We want to find, among 12 crystals that contain zinc, one whose band gap is 2.837 eV to within 0.100 eV. Each candidate is calculated in turn with r2SCAN in GPAW. We already have the mean atomic mass for all candidates, and it is listed here.

\begin{tabular}{lr}
\hline
candidate & mean atomic mass (u) \\
\hline
TiZnCu2Se4 (I-42m) & 69.53 \\
Zn3BeS4 (P3m1) & 41.67 \\
Mg3Zn5Te8 (Pm) & 88.79 \\
Zn3Cd6HgTe8Se2 (C2) & 112.50 \\
ZnSiO3 (R3m) & 28.29 \\
ZnBeGaCuS4 (I-4) & 41.99 \\
Zn6Te5S (P-4m2) & 88.53 \\
Zn3Ge2 (P4/mbm) & 68.28 \\
Zn2CdS3 (I-4m2) & 56.56 \\
Mg3Zn2BeCd2S8 (Cmm2) & 43.37 \\
ZnPbTe2 (R-3m) & 131.94 \\
Zn7Hg2Te6S3 (Cm) & 95.59 \\
\hline
\end{tabular}

To pick candidates, we rely on what earlier results for crystals that contain zinc show: those with a higher mean atomic mass mostly have a smaller band gap.

1. The search begins with TiZnCu2Se4, at 0.595 eV.
2. Because the result is too low, we choose ZnSiO3 next, whose mean atomic mass of 28.29 u is lower. Its value is 2.883 eV.

This crystal therefore fulfils the search, which ends after two runs.